## Adjusting pressure to reach a chosen band gap in CdHgPBr (Pmm2)

The question addressed is which pressure gives CdHgPBr (Pmm2) a band gap of 1.15 eV to within 0.02 eV. The answer comes from a series of WC calculations in FLEUR MaX-R8.1. Structural relaxation was carried out earlier with PBEsol, and the relaxed structures served as input for these calculations. Calculations are limited to a fixed set of settings, namely 0, 2, 4, 6 and 8 GPa.

A first calculation at 0 GPa yields 0.89 eV. With the starting setting at the edge of what is available and its result below the target, the search can only proceed in one direction. It moves to 4 GPa, where the calculation returns 1.14 eV. This meets the target within the allowed tolerance, and the search ends with two runs in total.